The task is to find which of 14 crystals of space group P-3m1 that contain carbon has a Grüneisen parameter of 1.818, within 0.020. The Grüneisen parameter is calculated for one candidate at a time, with PET-OMAD-S in UPET 0.3.1.

The table below shows the shear modulus for each candidate. These values come from earlier calculations.

| candidate | shear modulus (GPa) |
|---|---|
| TaMoC2 | 204 |
| HfMoC2 | 151 |
| Hf2TaC3 | 173 |
| HfTaC2 | 149 |
| Hf2TiC2N | 177 |
| TaNbC2 | 163 |
| K2PtC2 | 19 |
| Ti2TaC2N | 171 |
| Zr2TaC2N | 156 |
| Rb2PtC2 | 18 |
| K2PdC2 | 16 |
| Cs2PtC2 | 15 |
| WMoC2 | 249 |
| VMoC2 | 217 |

Earlier results for crystals of space group P-3m1 that contain carbon show a trend. Those with a higher shear modulus mostly have a larger Grüneisen parameter. This guides the choice. The rule applies only to crystals of space group P-3m1 that contain carbon.

The search starts with Rb2PtC2. The result is 1.355. The result is below the target. So a crystal with a higher shear modulus comes next: HfTaC2, at 149 GPa. It yields 1.603. The result is too low. Next comes VMoC2, with a higher shear modulus of 217 GPa. Its value is 1.810. The match is found. The search ends here, after three runs.